Screening of crystals of space group R3 by Debye temperature

Which of 14 crystals of space group R3 has a Debye temperature of 152.98 K, within 10.00 K? The Debye temperature is calculated with PET-OMat-S in UPET, one candidate at a time.

The table below lists the mean nearest-neighbour distance of each candidate from earlier calculations.

| candidate | mean nearest-neighbour distance (Å) |
|---|---|
| ScRuBi2O6 | 2.129 |
| ScGaBi2O6 | 2.077 |
| Ni3SeS | 2.284 |
| TiCo2SnO6 | 1.991 |
| ZrTi2MnO6 | 2.028 |
| Li2HfWO6 | 1.972 |
| Sc3AlGa4S12 | 2.407 |
| Li2TiWO6 | 1.923 |
| Ca3SiGe5 | 2.685 |
| Li2ZrWO6 | 1.974 |
| K6NbSbSe8 | 2.802 |
| TaWMoAs3 | 2.578 |
| Al7In2Ni6 | 2.456 |
| BaTiFe2O6 | 2.043 |

The choice is guided by earlier results for crystals of space group R3, in which a larger mean nearest-neighbour distance mostly coincides with a lower Debye temperature. For the first candidate, TiCo2SnO6, the Debye temperature comes out as 482.85 K. This is too high, so a crystal with a larger mean nearest-neighbour distance is next: K6NbSbSe8, with a mean nearest-neighbour distance of 2.802 Å. It gives 153.25 K. This crystal satisfies the tolerance and is the one looked for, and the search concludes after two runs.